Which of the crystals of three elements reaches a target Debye temperature

We search among 10 crystals of three elements for one with a Debye temperature of 576.7 K within 10.0 K, computing one candidate at a time with PET-OMat-S in UPET. For each candidate we already know the mean atomic mass, given below:

```
candidate	structure	mean atomic mass (u)
GaInO3	P6_3/mmc	46.51
Zr2Hf3N5	I4/mmm	78.80
ZrCuSn2	P4/nmm	98.05
Al4CuPt3	R3	94.59
Ti2CrB2	P4/mbm	33.87
Co2Si3Ge	Pn-3m	45.79
TlBiO3	cubic perovskite	92.27
NbW3Si8	Immm	72.43
Al2CoNi	Heusler	42.90
Al5Ni4Pt	P4/mmm	56.48
```

Among crystals of three elements, a higher mean atomic mass has mostly gone together with a lower Debye temperature in earlier results, and the search makes use of this.

We begin with Ti2CrB2 and find 835.4 K.

The result lies above the target. We move to a higher mean atomic mass and choose NbW3Si8 (72.43 u), which yields 574.1 K.

This crystal is the one the search looks for, and the search ends after two runs.